At what biaxial strain in the (001) plane does the in-plane stress of ZrHf2TiO8 (P-42m) come to 5.1 GPa within 1.0 GPa? I determined this with r2SCAN calculations in VASP. The available runs cover -2.4, -1.2, +1.2 and +2.4 % and nothing in between.

The run at -2.4 % comes out at -12.6 GPa. With the value too low, I used what is known from physics: more stretching needs more tensile stress. That pointed me to -1.2 %, and the run gave -5.9 GPa. Drawing a straight line through the last two results puts the target at about +0.8 %. At +1.2 %, the nearest setting I can use, the result is 5.4 GPa. This result meets the target within the tolerance, and three runs were enough.